**Adjustment of biaxial strain in its plane for a prescribed band gap of NbReS4 (single layer)**

The biaxial strain in its plane at which the band gap of NbReS4 (single layer) comes to 0.833 eV, within 0.030 eV, is sought. Calculations were performed with PBE in GPAW 26.7.0. No settings other than 0, +0.8, +1.6 and +2.4 % were considered in the calculations.

The value obtained in the first run, at 0 %, is 1.230 eV.
The extreme setting used first gave too high a value. Consequently, only the settings on one side were left to be tried, and the run with +1.6 % followed, yielding 0.911 eV.
Continuing in the same direction, a run at +2.4 % is made, as the last step fell short. It yields 0.759 eV.
The closest result, 0.759 eV, was obtained with +2.4 %, but it lies outside the tolerance, as does the result for the other neighbouring setting. Of the two settings, +1.6 % and +2.4 %, neither reaches 0.833 eV, which lies between their results. Linear interpolation gives about +2.01 %.